The task is to pick from 15 crystals of four elements the one whose maximum zone-centre phonon frequency without LO shift comes within 20.00 cm⁻¹ of 149.22 cm⁻¹. Calculations with PET-OMat-S in UPET are run for one candidate at a time.

We start from what earlier calculations have already established, namely the mean nearest-neighbour distance of each candidate, given in the table that follows.

```
candidate	mean nearest-neighbour distance (Å)
Ti2TaRu4W (P4/mmm)	2.70
AlGa3In2N6 (Pm)	1.98
BiSbTe2Se (Imm2)	3.01
TaCuAgPt (Pmmm)	2.75
K2HfMoO6 (P4/mmm)	2.14
ZrHfTi2N4 (P4/mmm)	2.20
ZrPbSeO2 (P4/mmm)	2.40
NbFePb2O6 (Amm2)	2.05
Ti2AlPt2P (R3m)	2.55
Li2NiP2O7 (Imma)	1.65
BaNi2GePb (I4mm)	2.63
Ca2TiMoO6 (P4/mmm)	2.10
GaInAsN (Pmc2_1)	2.20
BeCd5Te4Se2 (P3m1)	2.69
Hf2TiVN4 (I4/mmm)	2.19
```

Earlier results for crystals of four elements show that mean nearest-neighbour distance and maximum zone-centre phonon frequency without LO shift mostly move in opposite directions, so that a larger mean nearest-neighbour distance tends to go with a smaller value of maximum zone-centre phonon frequency without LO shift. We use this to guide the choice among the candidates.

The first candidate is AlGa3In2N6, and its maximum zone-centre phonon frequency without LO shift comes out as 715.89 cm⁻¹. The value lies above the target, so the next candidate should have a larger mean nearest-neighbour distance. We take TaCuAgPt, with 2.75 Å, and obtain 180.78 cm⁻¹. This is too high, so we turn to a crystal with a larger mean nearest-neighbour distance: BiSbTe2Se, whose mean nearest-neighbour distance is 3.01 Å. It gives 148.45 cm⁻¹. This is the crystal we were looking for, and it took three runs to find it.